# Selecting among crystals that contain carbon by their maximum zone-centre phonon frequency without LO shift

Using PBEsol in the unnamed plane-wave code, we went through 12 crystals that contain carbon one candidate at a time, looking for one with a maximum zone-centre phonon frequency without LO shift of 909.0 cm⁻¹, within 10.0 cm⁻¹. The mean nearest-neighbour distance of each candidate is known from earlier calculations and is listed below.

| candidate | structure | mean nearest-neighbour distance (Å) |
|---|---|---|
| Si2Ge3C | P3m1 | 2.19 |
| TiNb2CN2 | Amm2 | 2.19 |
| ScAl3C3 | P6_3/mmc | 2.06 |
| MoSiC2 | R3m | 1.92 |
| Ti3TaCN3 | P-6m2 | 2.05 |
| TaNb2CN2 | Amm2 | 2.22 |
| ZrSi4C5 | P3m1 | 1.92 |
| ScIn3C3 | P6_3/mmc | 2.26 |
| TaSi4C5 | P3m1 | 1.91 |
| SiC | P6_3mc | 1.88 |
| SiGe2C3 | P3m1 | 1.93 |
| Si4GeC3 | P-43m | 1.99 |

Earlier results for crystals that contain carbon show that those with a larger mean nearest-neighbour distance mostly have a lower maximum zone-centre phonon frequency without LO shift, and we use this to guide the choice among them.

We begin with ScIn3C3, whose maximum zone-centre phonon frequency without LO shift comes out at 641.0 cm⁻¹. This is too low, so we turn to a crystal with a smaller mean nearest-neighbour distance: MoSiC2, whose mean nearest-neighbour distance is 1.92 Å. It gives 778.5 cm⁻¹. Being below the target, this calls for a candidate with a smaller mean nearest-neighbour distance. SiC, at 1.88 Å, gives 907.3 cm⁻¹. This is within the tolerance of the target value, so this crystal is the one we were looking for, found after three runs.